**Tuning the minimum direct gap of GaInO3 (I4/mcm) by pressure**

Goal: a minimum direct gap of 2.126 eV (within 0.005 eV) for GaInO3 (I4/mcm), reached by changing the pressure. Calculations were done with mBJ in VASP 6.6.1. Structure relaxation had been done in advance, with PBE. Runs were only possible at 0, 3, 6, 9 and 12 GPa.

A first run was made at 0 GPa and gave 2.087 eV. After the first run at the end of the range gave too low a value, the only settings left were on one side of it. We ran 3 GPa next. The result was 2.105 eV. The last two runs, joined by a straight line, pointed to about 6.5 GPa. The next run was at 6 GPa, the nearest available setting, and gave 2.128 eV. This was within the tolerance, so the search ended after three runs.